The aim is to find the thickness of a hydrogen-capped film with (110) faces at which SiC (zinc blende) has an electron affinity of 2.330 eV, within 0.030 eV. Each run is an HSE06@PBE calculation in GPAW. Structure relaxation was done separately, with r2SCAN, before these calculations. Only the settings 4.6, 6.2, 7.7 and 9.2 Å are available for runs.

The search begins at 4.6 Å, which gives 2.142 eV.

Because the first run sat at the edge of the range and its value was too low, the search can only move in one direction. 6.2 Å is next and yields 2.321 eV. That meets the target of 2.330 eV. Search complete.